Screening crystals of four elements for a given effective electron mass

Among 11 crystals of four elements, a crystal with an effective electron mass of 1.03 mₑ is sought, with a tolerance of 0.04 mₑ. Each candidate is calculated in turn, using PBE in CP2K 2026.2.

The candidates are listed below together with their minimum direct gap. Each value is taken from earlier calculations.

| candidate | structure | minimum direct gap (eV) |
|---|---|---|
| BaCaTi2O6 | Imm2 | 2.45 |
| Sr2TiPbO6 | P4mm | 1.19 |
| SiSn2CO8 | C2 | 2.45 |
| YSc2AlN4 | P2/m | 0.30 |
| BaCaTi2O6 | I4mm | 2.08 |
| ZrHfTi2O8 | P-1 | 2.08 |
| Li3SbTe4O12 | P1 | 2.57 |
| Zn2Sn2AsP3 | C2 | 0.40 |
| YGaIn2N4 | Cm | 0.58 |
| NaNbBi2O6 | P4mm | 1.78 |
| GaIn2BiS6 | R3 | 1.43 |

Earlier results for crystals of four elements point to a relation between minimum direct gap and effective electron mass. A larger minimum direct gap mostly comes with a larger effective electron mass. The search is guided by this relation.

The search starts with YSc2AlN4, which gives 0.21 mₑ. A result that is too low calls for a larger minimum direct gap. The candidate BaCaTi2O6 (I4mm) has 2.08 eV. It yields 0.75 mₑ. Since the result is too low, Li3SbTe4O12 is chosen next for its larger minimum direct gap of 2.57 eV. It yields 1.07 mₑ. With this result, the target of 1.03 mₑ is met within the tolerance. The crystal sought has thus been found.